Problem: at which biaxial strain in the (001) plane does the density of HfTiSi4 (Amm2) reach 5.89 g/cm³, to within 0.02 g/cm³? This is answered by calculations with PBE in VASP 6.6.1. The runs are restricted to -3, -1.5, 0, +1.5 and +3 %, and no other settings are available.

Starting at 0 %, the calculation gives 6.09 g/cm³. At present the value is too high. It is known that stretching a crystal usually lowers its density, so the search moves to +3 %. This gives 5.88 g/cm³. That lies within the tolerance, and the search is complete after two runs.